## Targeting a prescribed effective electron mass of NaNO2 (Imm2) via the strain along [010] under uniaxial stress

Objective: the strain along [010] under uniaxial stress at which NaNO2 (Imm2) has an effective electron mass of 2.801 mₑ, to within 0.006 mₑ. Method: PBEsol as implemented in Quantum ESPRESSO 7.5. Calculations are available only at the following settings: -0.8, 0, +0.8 and +1.6 %.

At 0 %, the initial calculation yields 2.843 mₑ. This is above the target. A second run at -0.8 % establishes the direction and gives 2.798 mₑ. This agrees with the target within the tolerance. The search ends after two runs.